For Al2SeS (P-6m2), we need the pressure at which its mean nearest-neighbour distance comes to 2.350 Å within 0.001 Å. We find it with LDA runs in GPAW 26.7.0. The available settings are 0, 1, 2 and 4 GPa, and runs are limited to these.

A first run at 4 GPa returns 2.337 Å.

The value so far is too low. Since pressure usually brings the atoms closer together, the next run uses 1 GPa, which gives 2.357 Å.

From a straight line through the two latest results, the target should lie near 2.1 GPa. The closest setting, 2 GPa, gives 2.350 Å.

The target of 2.350 Å is thus met within the tolerance after three runs.